# Locating a target band gap among crystals of space group R3m

Which of 15 crystals of space group R3m has a band gap of 4.186 eV, within 0.100 eV? The band gap is calculated with mBJ in VASP for one candidate at a time. All structures used here had first been relaxed with PBEsol. The search can draw on the mean atomic mass of each candidate, already known and given in the table below.

```json
[
  {"candidate": "AlGa3AsP3", "mean atomic mass (u)": 50.5},
  {"candidate": "K2TaNbO6", "mean atomic mass (u)": 44.8},
  {"candidate": "InAgPt3O8", "mean atomic mass (u)": 72.0},
  {"candidate": "InBN2", "mean atomic mass (u)": 38.4},
  {"candidate": "SbAs", "mean atomic mass (u)": 98.3},
  {"candidate": "ScAgTe2", "mean atomic mass (u)": 102.0},
  {"candidate": "Al2SbP", "mean atomic mass (u)": 51.7},
  {"candidate": "ScAgSe2", "mean atomic mass (u)": 77.7},
  {"candidate": "ScAgO2", "mean atomic mass (u)": 46.2},
  {"candidate": "Ge4SnTe2Se3", "mean atomic mass (u)": 90.1},
  {"candidate": "ZnHgSe2", "mean atomic mass (u)": 106.0},
  {"candidate": "HgCdTe2", "mean atomic mass (u)": 142.1},
  {"candidate": "ScGaN2", "mean atomic mass (u)": 35.7},
  {"candidate": "ScGaO3", "mean atomic mass (u)": 32.5},
  {"candidate": "ScAgS2", "mean atomic mass (u)": 54.2}
]
```

Among crystals of space group R3m, a higher mean atomic mass has mostly gone together with a smaller band gap in earlier results, and the choice of candidates follows this trend.

The first candidate is ScGaN2, whose band gap comes out as 3.428 eV. This is too low, so a crystal with a lower mean atomic mass comes next: ScGaO3, with a mean atomic mass of 32.5 u. It gives 4.182 eV. This crystal is therefore the one sought, and the search ends.